**Si2GeSnO8 (Pmmm): adjusting biaxial strain in the (001) plane to obtain a required mean nearest-neighbour distance**

For Si2GeSnO8 (Pmmm), the question is which biaxial strain in the (001) plane yields a mean nearest-neighbour distance of 1.830 Å, within 0.002 Å. The answer is sought through PET-MAD-S 1.6 calculations performed with UPET 0.3.1. Results can be obtained at 0, +1, +2 and +3 %. Intermediate or additional settings are not available.

At +3 %, the initial calculation yields 1.867 Å. At this stage the result is too high. It is known that stretching a crystal usually moves its atoms apart. The search therefore moves to +1 %, where the value is 1.841 Å.

A straight line through the last two runs reaches the target at about +0.2 %. The nearest available setting, 0 %, gives 1.829 Å. With this result inside the tolerance, the search stops.

The complete record of runs, in the order in which they were made, is as follows.

| strain (%) | mean nearest-neighbour distance (Å) |
|---|---|
| 3 | 1.867 |
| 1 | 1.841 |
| 0 | 1.829 |